# Searching crystals that contain palladium for a chosen mean nearest-neighbour distance

The task is to find, among 14 crystals that contain palladium, a crystal whose mean nearest-neighbour distance is 2.599 Å, to within 0.020 Å. Each candidate is calculated in turn with r2SCAN in GPAW 26.7.0.

The mean atomic mass is already known for every candidate and is listed in the table below.

\begin{tabular}{lrr}
\hline
candidate & structure & mean atomic mass (u) \\
\hline
InAuPdSn & P3m1 & 134.2 \\
Sr2PdS3 & Immm & 63.0 \\
Cs2PdCl6 & Fm-3m & 65.0 \\
PdTe & wurtzite & 117.0 \\
Pd2BiSb & P-6m2 & 135.9 \\
CoNiPdRuSi8 & Cm & 45.8 \\
LuPd3 & Cu3Au type & 123.6 \\
PdPt3As8 & R-3 & 107.6 \\
Co5Pd & P-3m1 & 66.8 \\
Ni2PdPtGe4 & Pm & 88.7 \\
SrCaPd8Sn4 & I422 & 103.8 \\
CsNaPdI2Br4 & I-4m2 & 92.9 \\
LiMgHgPd & F-43m & 84.6 \\
ScPdSb & half-Heusler & 91.0 \\
\hline
\end{tabular}

For crystals that contain palladium, a higher mean atomic mass has mostly gone together with a larger mean nearest-neighbour distance in earlier results. We use this to decide which candidate to try. For the first candidate, CoNiPdRuSi8, the mean nearest-neighbour distance is 2.329 Å. That is too low, so the next candidate should have a higher mean atomic mass: Ni2PdPtGe4, at 88.7 u. It gives 2.415 Å. Below the target: a higher mean atomic mass is needed, and PdTe, at 117.0 u, gives 2.588 Å. This matches the target within the tolerance, so this crystal is the one we were looking for.